Finding the pressure that gives KLiSn4Cl10 (I422) the wanted lattice parameter a

Question: at which pressure does KLiSn4Cl10 (I422) reach a lattice parameter a of 7.71 Å, to within 0.02 Å? The answer comes from r2SCAN calculations run in VASP 6.6.1. Keep in mind that results exist only at 0, 1.5, 3 and 4.5 GPa.

The first run, at 3 GPa, gives 7.58 Å. The value so far is too low. Since pressure usually shortens the lattice parameters, the next setting to try is 0 GPa, which gives 7.87 Å. Going by a straight line through the last two runs, the target should be at about 1.7 GPa. Running at the nearest setting, 1.5 GPa, gives 7.70 Å. That result is within the tolerance, which ends the search.